Finding a crystal with a given shear modulus among crystals of the CdI2 type

We seek, among 11 crystals of the CdI2 type, a crystal with a shear modulus of 32.83 GPa. A deviation of 1.00 GPa is accepted. Each candidate is calculated separately with LDA, using SIESTA.

The mean nearest-neighbour distance of each candidate is known from earlier calculations. The values are listed below.

```
candidate	mean nearest-neighbour distance (Å)
WS2	2.41
HfTe2	2.84
TiSe2	2.53
MgCl2	2.49
PtSe2	2.53
MgBr2	2.66
GeSe2	2.59
MgI2	2.90
SiSe2	2.47
NaGe2	2.67
PtS2	2.38
```

We draw on earlier results for crystals of the CdI2 type. In these, a larger mean nearest-neighbour distance usually comes with a lower shear modulus. The search is guided accordingly.

1. First, NaGe2 is calculated. Its shear modulus is 18.16 GPa.
2. The value is too low. A smaller mean nearest-neighbour distance is called for, so TiSe2 comes next (2.53 Å). The result is 33.30 GPa.

This is the crystal we were looking for.